Which strain along [001] under uniaxial stress gives SrAl4 (I4/mmm) a mean nearest-neighbour distance of 2.7913 Å, to a tolerance of 0.0030 Å? Runs with PBE in VASP settle the question. The available runs are limited to the settings -3, -1.5, 0, +1.5 and +3 %.

Starting at 0 %, one obtains 2.8051 Å. Given that stretching a crystal usually moves its atoms apart, a value that is too high points towards -3 %. The run at that setting gives 2.7798 Å. Drawing a straight line through the two latest results gives roughly -1.6 %. The run is made at -1.5 %, the nearest available, and returns 2.7917 Å. The result meets the target within the tolerance, and the search stops here, after three runs.